The question addressed here is what isotropic strain gives Rb (bcc) a volume per atom of 79.81 Å³, within 0.50 Å³. It is answered by a sequence of PBEsol calculations in the unnamed code. Calculations are available only at the following settings: -3, -2.5, -2, -1.5, -1, -0.5, 0, +0.5, +1, +1.5, +2, +2.5 and +3 %.

The first run, at +1 %, gives 89.08 Å³. So far the result is too high. It is known that a stretched lattice has more volume per atom. The search therefore moves to -0.5 %, which yields 85.17 Å³.

A linear estimate based on the last two results places the target near -2.56 %. The closest setting that can be used is -2.5 %, and it yields 80.14 Å³. The result is within the tolerance, so no further run is needed. In total, three runs were made.

The following table records every run discussed here, in the sequence of execution.

```
strain (%)	volume per atom (Å³)
1	89.08
-0.5	85.17
-2.5	80.14
```